At which strain along [1-100] under uniaxial stress does the volume per atom of GaIn3Se4 (P3m1) reach 28.744 Å³, within 0.010 Å³? I answer this question with MACE-MPA-0+D3(BJ) calculations in MACE. For this question, I am limited to -1.5, -1, -0.5 and 0 %.

I start with a run at 0 % and obtain 28.947 Å³. My result is too high at this point. Since stretching a crystal usually gives it more volume, the next setting should be -0.5 %. It gives 28.878 Å³.

A straight line through the last two runs reaches the target at about -1.47 %. The nearest setting available is -1.5 %, which gives 28.738 Å³. With this I have reached 28.744 Å³ within the tolerance, after three runs in all.